Exercise: the biaxial strain in the (0001) plane that gives Al2PN (R3m) a chosen in-plane stress

Exercise: at which biaxial strain in the (0001) plane does the in-plane stress of Al2PN (R3m) reach 2.641 GPa, within 0.600 GPa? Calculations with PBEsol in VASP 6.6.1 answer this. The search is restricted to -3, -1.5, +1.5 and +3 %, since no other settings can be run.

A first run at -3 % yields -5.276 GPa.

The value is too low. We know that more stretching needs more tensile stress, so -1.5 % is the setting to try, and it yields -3.568 GPa.

Drawing a straight line through the last two points puts the target near +4.0 %. We run the nearest setting, +3 %, and get 6.002 GPa.

A straight line through the last two runs reaches the target at about +1.4 %. The nearest available setting is +1.5 %, which gives 2.903 GPa.

This is within the tolerance, and the search stops here, after four runs.